**Adjusting strain along [0001] under uniaxial stress to reach a target mean nearest-neighbour distance for GaInSbAs (R3m)**

At which strain along [0001] under uniaxial stress does the mean nearest-neighbour distance of GaInSbAs (R3m) come to 2.5469 Å within 0.0020 Å? This was determined from a series of LDA calculations performed with VASP. Runs are available at 0, +1.5, +3 and +4.5 % and at no other settings.

A calculation at 0 % gives a value of 2.5254 Å. The value obtained so far is too low. Since stretching a crystal usually moves its atoms apart, the next run was made at +1.5 %, which gives 2.5354 Å. From the last two runs, a linear estimate puts the target at approximately +3.2 %. At +3 %, the closest available setting, the value is 2.5465 Å. This lies within the tolerance, and the search ends here.

The table below lists all the calculations described above in the order in which they were carried out.

| strain (%) | mean nearest-neighbour distance (Å) |
|---|---|
| 0 | 2.5254 |
| 1.5 | 2.5354 |
| 3 | 2.5465 |